## Matching a set value of density in a screen of crystals that contain nickel

The search concerned 14 crystals that contain nickel. A density of 14.222 g/cm³, with a tolerance of 0.300 g/cm³, was to be found, and the candidates were calculated one at a time at the PET-OMat-S level with UPET 0.3.1.

The mean atomic mass was available for every candidate in advance and is tabulated below.

```
candidate    structure  mean atomic mass (u)
Al3GaNi4        P4/mmm                 48.18
FeCoNi5Pt         Immm                 75.42
CoNi2Cu4Ir          Pm                 77.84
Co2NiIr           R-3m                 92.19
CoNi2Mo2Si4       P3m1                 53.40
Sr2NiReO6         I4/m                 51.61
Ni3RuSi2         P-3m1                 55.55
AlNiCu2           P2/m                 53.19
TaNi6Si4         P-6m2                 58.68
CoNi2            P-3m1                 58.77
NiCO3             R-3c                 23.74
Co2Ni2PdPt        P3m1                 89.46
Ta7Ni6            R-3m                124.52
FeCoNiPt            Pm                 92.14
```

For crystals that contain nickel, it was found earlier that the density is mostly higher where the mean atomic mass is higher. This trend is used in selecting candidates.

The calculations began with Co2NiIr, whose density came out as 12.643 g/cm³.

Since the last result was too low, a candidate with a higher mean atomic mass was taken. For Ta7Ni6 (124.52 u), 14.262 g/cm³ was obtained.

This crystal is therefore the one that was sought, and the search is ended.